**Finding the strain along [11-20] under uniaxial stress that gives Ga6InSb7 (R3m) a wanted uniaxial stress**

Using r2SCAN in VASP, the uniaxial stress of Ga6InSb7 (R3m) is calculated at several values of the strain along [11-20] under uniaxial stress until it comes to 0.78 GPa, within 0.20 GPa. The available settings are -2, -1, +1 and +2 %. Runs at other values are not possible.

Run 1 is at -1 %. It gives -0.83 GPa. The value so far is too low. Since more stretching needs more tensile stress, the next setting should lie on the side that corrects this, so the next run uses +2 %. It gives 1.54 GPa.

A linear estimate through the two latest runs points to about +1.0 %. Taking the nearest setting, +1 %, we obtain 0.79 GPa. The result falls within the tolerance. No further runs are needed.